Setting the maximum zone-centre phonon frequency without LO shift of SnO2 (rutile) through the biaxial strain in the (001) plane

This section determines, by calculation with PW91 in SIESTA 5.4.2, the biaxial strain in the (001) plane that gives SnO2 (rutile) a maximum zone-centre phonon frequency without LO shift of 673.79 cm⁻¹ to within 4.00 cm⁻¹. At settings other than -3, -1.5, 0, +1.5 and +3 %, no runs could be done.

The calculation at -1.5 % serves as a starting point and gives 725.13 cm⁻¹. Being too high, the result calls for a change of setting whose direction is not yet known. The run at -3 % gives 743.36 cm⁻¹. A straight line fitted through the two latest points meets the target near +2.7 %. The closest setting available, +3 %, yields 655.58 cm⁻¹. By a linear estimate based on the last two runs, the target lies at about +1.8 %. The next run is therefore at +1.5 %, with the result 674.90 cm⁻¹. This lies within the tolerance, and the search ends after four runs.